Finding the strain along [001] under uniaxial stress at which TiO2 (Pnma) reaches a target transverse strain

Here is how I found the strain along [001] under uniaxial stress at which TiO2 (Pnma) has a transverse strain of 0.4 %, to within 0.1 %. All runs were done with r2SCAN+D3(BJ) in the unnamed code. Bear in mind that the calculations can be set up at -2.4, -1.2, +1.2 and +2.4 % and at no other settings.

To begin with I tried −2.4 %, which gave 0.8 %. Since the value was too high and a crystal that is stretched in one direction usually shrinks across it, the sensible next step was +1.2 %. It gave −0.3 %. A straight line through the last two runs reaches the target at about −1.1 %, and the nearest setting available is −1.2 %, which gave 0.4 %. Since this lies within the tolerance, the search was complete after three runs.